Strain along [110] under uniaxial stress as a means to set the static permittivity of Ba2SnO4 (I4/mmm)

Using VASP with PBEsol, we search for the strain along [110] under uniaxial stress that brings the static permittivity of Ba2SnO4 (I4/mmm) to 19.3 within 0.1. The accessible settings are restricted to -1, 0, +1 and +2 %.

The first run, at 0 %, gives 19.8. A second point is needed, as the value is too high and its trend unknown. At +2 %, it is 21.0. The linear estimate is about -0.8 %. Its nearest available setting, -1 %, returns 19.3. This satisfies the tolerance, and the search is complete after three runs.